The biaxial strain in the (001) plane is sought at which CoNiSiGe (P2_1) has a volume per atom of 11.906 Å³ within 0.020 Å³. Each run is a PBE calculation in VASP 6.6.1. The choice of setting is restricted to -1.6, -0.8, 0, +0.8 and +1.6 %.

First run: 0 %, with 11.945 Å³.

The value so far is too high. Since stretching a crystal usually gives it more volume, the next setting is −0.8 %, which gives 11.862 Å³. No setting meets the tolerance. The target 11.906 Å³ lies between the results for −0.8 % and 0 %, but neither is close enough. The nearest is 0 %, with 11.945 Å³. Linear interpolation reaches the target at about −0.38 %.